### The volume per atom of crystals that contain aluminium and a search for a set value

We search 13 crystals that contain aluminium for a volume per atom of 17.431 Å³, allowing 0.700 Å³. One candidate at a time is calculated with r2SCAN in VASP 6.6.1.

Known values of the mean atomic mass for the candidates are listed here.

| candidate | mean atomic mass (u) |
|---|---|
| Al3SbAs2 (P2/m) | 59 |
| Al3GaInSb5 (Cm) | 87 |
| AlMo3C2 (P6_3/mmc) | 56 |
| Al3Ga2InAs2P4 (Cm) | 51 |
| AlTlSb2 (P-4m2) | 119 |
| LaY2Al3O9 (Cm) | 36 |
| NbAlC2 (P6_3mc) | 36 |
| AlGa (Pnma) | 48 |
| AlGa3Sb3P (R3m) | 79 |
| TiAl6W (Cmmm) | 49 |
| Al3InPN3 (Pm) | 34 |
| AlRe3 (Cmcm) | 146 |
| AlInSbP (R3m) | 74 |

For crystals that contain aluminium, earlier results link mean atomic mass and volume per atom: where the mean atomic mass is higher, the volume per atom is mostly larger. This trend guides the choice.

1. Starting with Al3InPN3, the volume per atom comes out as 13.708 Å³.
2. Below the target: the next choice is Al3Ga2InAs2P4, with a higher mean atomic mass of 51 u, giving 22.012 Å³.
3. Above the target: the next choice is LaY2Al3O9, with a lower mean atomic mass of 36 u, giving 12.158 Å³.
4. From a straight line through the two latest results, the target lies at a mean atomic mass of roughly 44 u. We take AlGa, with 48 u, and obtain 17.791 Å³.

This is the crystal sought. It was found after four runs.